**Searching crystals of space group R3m for a given band gap**

This entry searches 16 crystals of space group R3m for a band gap of 1.216 eV within 0.300 eV, calculating one candidate at a time by GLLB-SC in GPAW. Before these calculations I relaxed the crystal structures with a different method, PBE. Each candidate's mean atomic mass is given below. These values are known before the search starts.

| candidate | mean atomic mass (u) |
|---|---|
| GaBAs2 | 57.59 |
| CsGeBr3 | 89.05 |
| ZnCdTe2 | 108.25 |
| Sr2ClF3 | 44.61 |
| CdPbTeSe | 131.55 |
| RbClO3 | 33.78 |
| AlBiO3 | 56.79 |
| LiNbO3 | 29.57 |
| Zn2TeSe | 84.33 |
| PbTiO3 | 60.61 |
| BaMgTeS | 80.32 |
| MgHgSe2 | 95.71 |
| Zn2SeS | 60.45 |
| Cd2SeS | 83.96 |
| SnPbTeS | 121.39 |
| KAgIBr | 88.44 |

In earlier results for crystals of space group R3m, crystals with a higher mean atomic mass mostly had a smaller band gap. I rely on this when picking the next candidate.

For Sr2ClF3, the first candidate, the result is 10.664 eV. Too high. I therefore pick CdPbTeSe, whose mean atomic mass is higher at 131.55 u, and obtain 0.515 eV. A linear estimate from the last two results places the target near a mean atomic mass of 125.54 u. The closest remaining candidate is SnPbTeS (121.39 u). It gives 0.654 eV. A straight line through the last two results puts the target at a mean atomic mass of about 80.31 u. Of the candidates left, BaMgTeS comes nearest with 80.32 u, and it gives 3.368 eV. Drawing a straight line through the two latest results, I expect the target at a mean atomic mass of roughly 112.89 u. Among those left, ZnCdTe2, at 108.25 u, is nearest, and I obtain 1.194 eV. This is the crystal I was looking for.